Using MACE-MPA-0 in MACE 0.3.16, we calculate the volume per atom of HfVO4 (P2_1/c) at several settings of the strain along [010] under uniaxial stress, looking for the one that gives 11.496 Å³ within 0.005 Å³. Runs are available at -1.6, -0.8, 0, +0.8 and +1.6 % and at no other settings.

To begin, we try 0 %. The result is 11.550 Å³. A value that is too high can be corrected with some basic physics: stretching a crystal usually gives it more volume. So we move to -1.6 %. This gives 11.498 Å³. That result is close enough to 11.496 Å³, and we can stop.